## Locating a specified band gap among crystals that contain zinc

The task is to find which of 13 crystals that contain zinc has a band gap of 1.1 eV, within 0.1 eV. The band gap is calculated for one candidate at a time with LDA in SIESTA. Before these calculations, all structures had been relaxed with HSE06. For all candidates, the mean atomic mass is known beforehand:

| candidate | structure | mean atomic mass (u) |
|---|---|---|
| ZnS | P6_3mc | 48.72 |
| MgZnSe2 | R3m | 61.91 |
| Zn2Cd2SeS3 | R3m | 66.34 |
| ZnCdCu4Sn2S8 | C2 | 57.87 |
| ZnInAsTe | R3m | 95.68 |
| ZnS | P3m1 | 48.72 |
| ZnGeO3 | Pnma | 37.20 |
| ZnAlNO | Pmc2_1 | 30.59 |
| ZnPb4Te5 | C2/m | 153.22 |
| ZnCd5Se6 | C2 | 91.77 |
| ZnGa2CdCu2S6 | P1 | 53.06 |
| ZnSe | P6_222 | 72.18 |
| ZnHgS2 | R3m | 82.52 |

Earlier results for crystals that contain zinc show that those with a higher mean atomic mass mostly have a smaller band gap. The search uses this to choose the next candidate.

The first run, for ZnS (P6_3mc), yields a band gap of 2.0 eV. Too high. The next candidate, ZnHgS2, has a higher mean atomic mass of 82.52 u and gives 0.4 eV. A straight line through the last two results puts the target at a mean atomic mass of about 67.73 u. Of the remaining candidates, Zn2Cd2SeS3 comes nearest, at 66.34 u, and gives 1.1 eV. This crystal meets the target of 1.1 eV, found after three runs.